To find the strain along [010] under uniaxial stress at which ThTi2O6 (C2/c) attains a uniaxial stress of 0.8 GPa, within 0.2 GPa, we performed a series of r2SCAN calculations with the unnamed code. Since runs are possible only at -1, -0.5, +0.5 and +1 %, the answer is restricted to these values.

Starting at +1 %, we obtain 1.8 GPa. It is known that more stretching needs more tensile stress. As the current result was too high, this pointed to -0.5 % as the next setting, and the run there gave -0.9 GPa. The straight line defined by the last two results crosses the target at approximately +0.44 %, so the next run was made at +0.5 %, the nearest available setting. It yields 0.9 GPa. This is close enough to the target of 0.8 GPa to fall within the tolerance, which ended the search.